We looked for a crystal with a longitudinal speed of sound of 3.2 km/s, within 0.1 km/s, among 14 crystals that contain yttrium. Each candidate was calculated in turn with LDA in GPAW. The table below lists the mean atomic mass of the candidates, which was known before the search began.

| candidate | structure | mean atomic mass (u) |
|---|---|---|
| YAlIn2N4 | P2/m | 50 |
| YNi2 | cubic Laves | 69 |
| Y3C2Br | P-3m1 | 62 |
| RbYS2 | R-3m | 60 |
| YPtSb | half-Heusler | 135 |
| Y4PS3 | Pm-3m | 60 |
| KYO2 | R-3m | 40 |
| YB2 | P6/mmm | 37 |
| Y4P3S | Pm-3m | 60 |
| YZnPb | half-Heusler | 120 |
| LiYS2 | R-3m | 40 |
| Y4As2S3 | P-6m2 | 67 |
| NaYS2 | R-3m | 44 |
| KYS2 | R-3m | 48 |

Previous results had indicated that, among crystals that contain yttrium, a higher mean atomic mass usually meant a lower longitudinal speed of sound, and candidates were chosen with this in view.

For LiYS2, the first candidate, the longitudinal speed of sound was 5.5 km/s. Too high a value led to YNi2, whose mean atomic mass of 69 u was higher. The calculation gave 5.3 km/s. The value lay above the target. The next candidate therefore had a higher mean atomic mass: YZnPb, with 120 u, which gave 3.3 km/s. It was thus the crystal that had been looked for, with a result matching the target of 3.2 km/s.